Finding a crystal with a set density of states near the Fermi level among crystals that contain niobium

The target is a density of states near the Fermi level of 0.269 states/eV per atom, within 0.030 states/eV per atom. The candidates are 16 crystals that contain niobium. Each run uses AM05 in VASP 6.6.1 on one candidate. Previous calculations provide the mean nearest-neighbour distance of all candidates. The table below lists them.

```
candidate	mean nearest-neighbour distance (Å)
Ti2TaNbRu4 (Pmmm)	2.649
NbAlRu2 (P4/mmm)	2.640
NbAlPC (P3m1)	2.107
Nb2SbC (P6_3/mmc)	2.383
NbAlCO (P3m1)	1.948
Nb2WCN2 (Amm2)	2.191
TaNbPtRu5 (Pmm2)	2.710
TaNbMoC2 (R3m)	2.142
HfNb2C3 (P-3m1)	2.245
TaNbSe8 (P422)	2.562
Nb3Al (Pm-3n)	2.655
Nb2PC (P6_3/mmc)	2.302
TaNb4C2N3 (P-6m2)	2.207
Ba2HfNbO6 (P4/mmm)	2.230
TaNbN2 (Pmm2)	2.205
NbC (rock salt)	2.220
```

The choice of candidates is guided by earlier results. For crystals that contain niobium, those with a larger mean nearest-neighbour distance mostly have a higher density of states near the Fermi level.

1. The search starts with Nb2SbC. The result is 0.562 states/eV per atom.
2. Too high a value calls for a smaller mean nearest-neighbour distance. The next candidate is Nb2WCN2, at 2.191 Å. The result is 0.130 states/eV per atom.
3. A linear estimate gives about 2.253 Å for the mean nearest-neighbour distance. Among the remaining crystals, HfNb2C3 at 2.245 Å is nearest. It gives 0.300 states/eV per atom.
4. A straight line through the last two results puts the target at a mean nearest-neighbour distance of about 2.235 Å. Among the remaining candidates, Ba2HfNbO6 comes nearest, at 2.230 Å. It gives 0.239 states/eV per atom.

The result matches the target of 0.269 states/eV per atom within the tolerance. The search ends with this crystal.